The task is to find, among 15 crystals that contain gallium, one whose maximum zone-centre phonon frequency without LO shift is 673 cm⁻¹ to within 20 cm⁻¹. Each candidate is calculated separately with PBEsol in VASP. The table below lists the bulk modulus of every candidate, taken from earlier calculations.

| candidate | structure | bulk modulus (GPa) |
|---|---|---|
| ScGaCu2S4 | I-42m | 83.75 |
| AlGa2InP4 | P-4m2 | 80.27 |
| AlGaInN3 | Imm2 | 172.47 |
| MgGaIn2 | I-4m2 | 47.96 |
| GaIn2SbAs2 | Imm2 | 54.43 |
| GaCuAg | P3m1 | 113.14 |
| Al2Ga3InN6 | R3 | 181.90 |
| Al3Ga2As3P2 | Cm | 76.62 |
| Al4GaP5 | Imm2 | 86.50 |
| Ga4SbAs3 | I-42m | 64.20 |
| AlGaB2P4 | P-42m | 116.03 |
| MgGaHC | P4/mmm | 113.05 |
| Al3Ga | Cmmm | 75.30 |
| Ga2InAs3 | Imm2 | 63.48 |
| GaSb | I-4m2 | 62.34 |

The choice is guided by earlier results for crystals that contain gallium, in which a higher bulk modulus mostly comes with a higher maximum zone-centre phonon frequency without LO shift. First, MgGaIn2 is calculated. The result is 181 cm⁻¹. Since the value is too low, we choose AlGaB2P4, whose bulk modulus is higher, at 116.03 GPa. Its result is 671 cm⁻¹. This is the crystal we were looking for, so the search ends here.